Maximum zone-centre phonon frequency without LO shift across crystals of three elements: finding a crystal with a set value

Using the unnamed code and PBEsol, the maximum zone-centre phonon frequency without LO shift of 12 crystals of three elements is calculated candidate by candidate until one reaches 686.59 cm⁻¹ within 20.00 cm⁻¹. For each candidate, the bulk modulus from earlier calculations is listed here.

```
candidate	structure	bulk modulus (GPa)
SnPb2C3	Imm2	108.42
Al6PN5	P31m	171.31
La3SnO	Pm-3m	77.83
LaAgO2	R-3m	101.74
Ti3NbN4	Pmmm	309.18
Sc4GaN5	C2/m	212.53
CuAu5Sn6	P-3m1	90.53
ScGaN2	R-3m	218.10
Cd4SeS3	P3m1	58.57
TiTaGe2	R-3m	140.29
Ti3Ta3Si4	Amm2	189.31
BiVO4	Cmmm	163.38
```

Here we rely on earlier results for crystals of three elements, in which a higher bulk modulus mostly goes together with a higher maximum zone-centre phonon frequency without LO shift. A first calculation on SnPb2C3 returns 602.82 cm⁻¹. Too low, then. Next is BiVO4, whose bulk modulus of 163.38 GPa is higher, and it yields 682.06 cm⁻¹. Since this crystal meets the target, the search is complete after two runs.